### A worked search: matching a target effective electron mass among crystals that contain arsenic

Here we search 12 crystals that contain arsenic for one with an effective electron mass of 0.176 mₑ, with a tolerance of 0.010 mₑ. Each step is an LAK calculation in VASP for a single candidate. The geometry of each crystal comes from an earlier relaxation with PBE, a separate method.

Before we start, it helps to look at the band gap of each candidate, which is known from earlier calculations.

| candidate | structure | band gap (eV) |
|---|---|---|
| Al3In3Sb2AsP3 | P31m | 0.5 |
| Al3Ga2AsP4 | R3m | 1.9 |
| CaIn2AsP | P6_3mc | 0.8 |
| Al2BAsN4 | Pm | 1.7 |
| Cu4SnAs10 | R3m | 0.3 |
| Ga4InAs5 | R3m | 0.6 |
| Ga4In2As3P3 | P3m1 | 0.4 |
| Al2InSbAs2 | Cm | 1.4 |
| Al5Sb3As2 | I-4m2 | 1.6 |
| Al5AsP4 | R3m | 2.0 |
| Al2In2Sb2AsP | Pmm2 | 0.7 |
| Al2BSbAs2 | Cm | 0.4 |

Earlier results for crystals that contain arsenic show that those with a larger band gap mostly have a larger effective electron mass. We can use this to guide our choice.

First up is Al2BSbAs2, for which we obtain 0.270 mₑ. We are above the target, so we go to Cu4SnAs10, whose band gap of 0.3 eV is smaller. This gives 0.181 mₑ. This lies within the tolerance, so the search ends with this crystal.